For Ca2Sc2As2C (P-6m2), the question is which strain along [0001] under uniaxial stress gives a maximum zone-centre phonon frequency without LO shift of 371 cm⁻¹ within 1 cm⁻¹. It is answered with PBE calculations, run in CP2K. Calculations can be run only at the settings 0, +1.2, +2.4 and +3.6 %, so the answer has to be taken from among these values.

The result of the first run, at 0 %, is 362 cm⁻¹. A result below the target from the first run, made at an extreme setting, leaves only one side of the range to explore. The search therefore moves to +1.2 %, where the value is 363 cm⁻¹. The last step went the right way but not far enough, so the next run is at +3.6 %, further on. It gives 378 cm⁻¹. Following a straight line through the last two runs, the target lies near +2.5 %. The next run uses +2.4 %, the nearest setting, and gives 371 cm⁻¹. The target, 371 cm⁻¹, is reached within the tolerance, so the search ends.